Screening films with (110) faces by surface energy

To find a crystal with a surface energy of 3.3 J/m², within 0.1 J/m², among 15 films with (110) faces, we calculate the surface energy of the candidates one by one, with PBE in SIESTA 5.4.2. The following table lists the mean nearest-neighbour distance for each candidate, taken from earlier calculations.

```
candidate       crystal structure    film  mean nearest-neighbour distance (Å)
CdS(110)              zinc blende  10.5 Å                                 2.53
SrCl2(110)               fluorite  12.2 Å                                 2.99
Mg2CdO3(110)               I4/mmm   4.4 Å                                 2.14
NiCu(110)                  P4/mmm  10.5 Å                                 2.47
InSb(110)             zinc blende   4.7 Å                                 2.84
CdTe(110)               rock salt   8.6 Å                                 2.89
BN(110)               zinc blende   3.8 Å                                 1.50
WMoN(110)                  I4_1md   4.5 Å                                 1.99
NbCoPb(110)          half-Heusler   6.3 Å                                 2.55
Ta(110)                       bcc   7.0 Å                                 2.81
In2Ni3Bi2(110)               C2/m   7.9 Å                                 2.60
Ir(110)                       fcc   4.1 Å                                 2.57
LaTiSi2(110)               Pmn2_1  10.1 Å                                 2.60
TiN(110)                rock salt   4.5 Å                                 2.07
Li2AlAg(110)                F-43m   6.6 Å                                 2.66
```

For films with (110) faces, earlier results suggest that where the mean nearest-neighbour distance is larger, the surface energy is mostly lower. That points us toward the next candidate.

First we calculate Ta(110) and obtain 2.6 J/m².

The value falls short, so we go to Ir(110), whose mean nearest-neighbour distance of 2.57 Å is smaller. We obtain 3.3 J/m².

With this crystal the target of 3.3 J/m² is met, and the search ends after two runs.